## Looking for the biaxial strain in its plane that gives WMoSe4 (single layer) the wanted mean nearest-neighbour distance

Looking for the biaxial strain in its plane that puts the mean nearest-neighbour distance of WMoSe4 (single layer) at 2.5498 Å to within 0.0006 Å, using PBEsol calculations in SIESTA. The available settings are limited to -0.5, 0, +0.5 and +1 %, and the answer must be sought among these.

Run 1 at 0 % gives 2.5445 Å. +1 % is the next setting to try, since the current value is too low and stretching a crystal usually moves its atoms apart. It comes out at 2.5510 Å.

0 % and +1 % enclose the target. Trying +0.5 %, which sits between them, gives 2.5478 Å. So the available settings skip over the target: +0.5 % and +1 % are adjacent, their results straddle 2.5498 Å, and both are outside the tolerance. Closest is +1 % at 2.5510 Å. Linear interpolation between them suggests about +0.81 %.